Aim: to find the biaxial strain in the (001) plane at which the density of LaTaO4 (Cmc2_1) reaches 7.782 g/cm³, within 0.010 g/cm³. Method: MACE-MPA-0 calculations in MACE 0.3.16. Only the settings -3.6, -2.4, -1.2 and 0 % are available for the calculations.

First setting: 0 %. Result: 7.551 g/cm³. At this stage the result is too low, and stretching a crystal usually lowers its density. Setting −1.2 % is therefore run next. It gives 7.643 g/cm³. Right direction, insufficient step. Next run at −3.6 %: 7.781 g/cm³. This is within the tolerance, and the search ends.